**Screening point defects in crystals that contain aluminium by maximum gap near the Fermi level**

This part of the data set looks for a crystal among 11 point defects in crystals that contain aluminium whose maximum gap near the Fermi level is 1.19 eV, to within 0.07 eV. Candidates are calculated one after the other with rev-vdW-DF2 in VASP. Earlier calculations give the change in volume per atom of each candidate, and these values are listed in the following table.

```
candidate  crystal structure                      defect  change in volume (%)
AlClO                   Pmmn   F-doped, cell of 24 atoms                   3.0
AlInTeSe                P3m1                    12.5% Sb                   1.0
Al8Se7S                   Pm  Sb-doped, cell of 32 atoms                   0.9
CrAlCl2O2               Pmm2  Mn-doped, cell of 24 atoms                   0.4
Al2TeSe                 P3m1  Sb-doped, cell of 32 atoms                  -1.3
AlB3N4                    Pm  Hg-doped, cell of 32 atoms                   5.3
AlBN2                     Cm   O-doped, cell of 36 atoms                   2.7
AlPS4                   I222                     4.17% I                   3.8
Mg2Al2Se5              P-3m1  In-doped, cell of 36 atoms                   1.4
ScAlSe3                 P3m1  Cd-doped, cell of 35 atoms                   1.4
Al2B3N5                   Cm                     6.67% C                   0.7
```

Among point defects in crystals that contain aluminium, earlier results indicate that a larger change in volume per atom mostly goes with a larger maximum gap near the Fermi level, so the search was steered by the change in volume per atom of each candidate.

For AlInTeSe with 12.5% Sb, the first crystal tried, the result is 0.46 eV. To bring the value up, the search turns to O-doped AlBN2, which has a larger change in volume per atom of 2.7 %. Its result is 1.23 eV. This crystal is the one that was looked for, and the search stopped here.